### Which biaxial strain in the (001) plane gives MgSn5O6 (P4mm) the wanted effective hole mass

Runs with r2SCAN+D3(BJ) in VASP determine at which biaxial strain in the (001) plane the effective hole mass of MgSn5O6 (P4mm) equals 1.28 mₑ, within 0.01 mₑ. Only the settings -0.8, 0, +0.8 and +1.6 % are available for runs.

We start at 0 % and obtain 1.24 mₑ. The first result falls short of the target, but one point does not fix the direction. A run at +1.6 % gives 1.44 mₑ. The target lies between the results at 0 % and +1.6 %, so the next run uses +0.8 %, between the two. It gives 1.28 mₑ. This value falls within the tolerance, and the search concludes.